## NbW3Se5S3 (Pm): biaxial strain in the (001) plane required for a target density

For NbW3Se5S3 (Pm), the aim is a density of 8.01 g/cm³, within 0.02 g/cm³, by adjusting the biaxial strain in the (001) plane. Each run is calculated with PBE+D3(BJ) in VASP. Runs could be performed at 0, +1.2, +2.4 and +3.6 % and at no other settings.

At +2.4 %, the first run yields 7.85 g/cm³.

Since stretching a crystal usually lowers its density and the present value is too low, 0 % is the natural next setting. It yields 8.17 g/cm³.

A linear estimate from the last two runs puts the target near +1.2 %. The closest setting available is +1.2 %, which gives 8.01 g/cm³.

The result meets the target of 8.01 g/cm³ within the tolerance, so the search stops here.